## Finding the pressure at which MoB2 (P6/mmm) has a given c-axis product of resistivity and mean free path

We want the c-axis product of resistivity and mean free path of MoB2 (P6/mmm) to be 4.31 ×10⁻¹⁶ Ω m², within 0.01 ×10⁻¹⁶ Ω m². The question is which pressure gives this. Calculations with PBEsol in VASP 6.6.1 answer it. The runs can be done at 0, 4, 8, 12 and 16 GPa. No other settings are possible.

The first setting is 0 GPa. The value there is 4.52 ×10⁻¹⁶ Ω m². Since the first run sits at the end of the range and gives a value that is too high, only one direction is open. We try 4 GPa. This gives 4.47 ×10⁻¹⁶ Ω m². Fit a straight line to the last two points. The target falls at about 16.8 GPa. So the next run is at 16 GPa. It gives 4.31 ×10⁻¹⁶ Ω m². The result lies within the tolerance. We are done after three runs.